Let us find the biaxial strain in the (0001) plane at which AlInP2 (R3m) reaches a volume per atom of 22.5 Å³, to within 0.1 Å³. We try settings one at a time, calculating each with Quantum ESPRESSO at the PBE level. Only the settings -4.5, -3, -1.5 and 0 % are open to us, so we work with these.

The first run, at -4.5 %, gives 22.0 Å³. The current value is too low, and stretching a crystal usually gives it more volume. Both together point to -3 % as the next setting. Running it gives 22.5 Å³. This meets the target of 22.5 Å³ within the tolerance, which took two runs in all.